The target was an electron affinity of 2.520 eV for MgO (rock salt), with a tolerance of 0.040 eV, and the setting to find was the thickness of a film with (110) faces. All runs used LDA in SIESTA. The calculations could only be run at 4.5, 8.9, 13.4 and 17.9 Å.

I started at 4.5 Å, which gave 3.092 eV. The result from the first run, made at an end setting, was too high. Because no setting existed past that end, the search could only continue in one direction, and 13.4 Å gave 2.389 eV.

The results at 4.5 Å and 13.4 Å bracketed the target, so I ran 8.9 Å next, between them, and got 2.496 eV. The result was within the tolerance, which ended the search after three runs.